### Finding a crystal with a chosen band gap among crystals that contain oxygen

Our task is to find, among 12 crystals that contain oxygen, a crystal whose band gap is 2.50 eV, within 0.20 eV. We use PBE+D3(BJ) in the unnamed code and calculate one candidate after another. Here is the mean atomic mass of each candidate, which is already known:

| candidate | mean atomic mass (u) |
|---|---|
| MgAl2O4 (spinel) | 20 |
| BaZrO3 (cubic perovskite) | 55 |
| SnO (litharge) | 67 |
| K2O (antifluorite) | 31 |
| Rb2O (P-3m1) | 62 |
| In2CdO4 (spinel) | 58 |
| TiO2 (C2/m) | 27 |
| ZnAl2O4 (spinel) | 26 |
| PbO (Pbcm) | 112 |
| Al2O3 (R-3c) | 20 |
| H2C2O (P2_1) | 8 |
| HfSiO4 (I4_1/amd) | 45 |

To choose well, we use what earlier results show for crystals that contain oxygen, namely that a higher mean atomic mass mostly comes with a smaller band gap. We begin with Al2O3, and the result is 6.07 eV. Since the result is too high, the next candidate should have a higher mean atomic mass. We take SnO (67 u) and get 0.00 eV. A straight line through the last two results puts the target at a mean atomic mass of about 48 u. Of the crystals left, HfSiO4 comes nearest, with 45 u, and it gives 5.40 eV. If we draw a straight line through the last two results, the target falls at a mean atomic mass of about 57 u. The closest remaining candidate is In2CdO4 (58 u), which gives 0.99 eV. A linear estimate based on the last two results points to a mean atomic mass of about 54 u. We pick BaZrO3, whose mean atomic mass of 55 u is nearest among the remaining crystals, and get 3.22 eV. This search ends without finding the crystal we wanted. According to the results so far and the rule we used to choose candidates, its mean atomic mass should lie between 55 u and 58 u. None of the untried candidates has a mean atomic mass in that range. Over all five runs, the closest result was the one for BaZrO3, at 3.22 eV.